**Band gap of LaSF (P4/nmm) as a function of biaxial strain in the (001) plane**

Which biaxial strain in the (001) plane gives LaSF (P4/nmm) a band gap of 1.42 eV, within 0.01 eV? This is found by calculation, with LDA in Quantum ESPRESSO. The structures had been relaxed beforehand with PBEsol. The available settings are -1.5, 0, +1.5 and +3 %, and no others.

The first run, at -1.5 %, gives 1.17 eV.

The first run used the setting at one end of the range, and its value was too low. Only settings on one side remain, so +1.5 % is next. It gives 1.33 eV.

Drawing a straight line through the last two results puts the target near +3.2 %. At +3 %, the nearest available, the value is 1.42 eV.

That is within the tolerance, so the search ends here.